## Identifying, among films that contain oxygen, a crystal with the required electron affinity

Which of 11 films that contain oxygen attains an electron affinity of 5.0 eV, within a tolerance of 0.2 eV? Candidates are calculated in turn, at the vdW-DF-cx level in SIESTA. The geometries used here are those obtained from an earlier relaxation with PBEsol. Earlier calculations give the band gap of each candidate, as listed in the table below.

```
candidate,crystal structure,film,band gap (eV)
ZrHfO4(110),I4_1/a,5.4 Å,2.835
Ba2ZrO4(001),I4/mmm,13.4 Å,2.909
CdSnO3(0001),R-3,15.0 Å,1.467
InAgO2(11-20),R-3m,9.9 Å,0.488
Li2NbBiO6(11-20),R-3,5.2 Å,1.118
HfO2(100),P4_2/nmc,8.9 Å,3.365
ZrTiO4(001),P2_1,5.1 Å,2.671
TaPO5(100),P4/nmm,9.7 Å,2.469
Y2SO2(11-20),P-3m1,3.8 Å,2.747
NaNiO2(100),C2/m,5.0 Å,0.231
LiLa2TaO6(010),P2_1/c,5.8 Å,3.594
```

In earlier results for films that contain oxygen, the band gaps and electron affinities have mostly moved in opposite directions, a larger band gap usually meaning a smaller electron affinity. The selection follows this pattern. The calculation for LiLa2TaO6(010), the first candidate, yields 1.5 eV. To raise the result, a candidate with a smaller band gap is needed, and CdSnO3(0001) (1.467 eV) is calculated next, giving 4.9 eV. As the value lies within the tolerance of the target, this crystal is the one sought, found after two runs.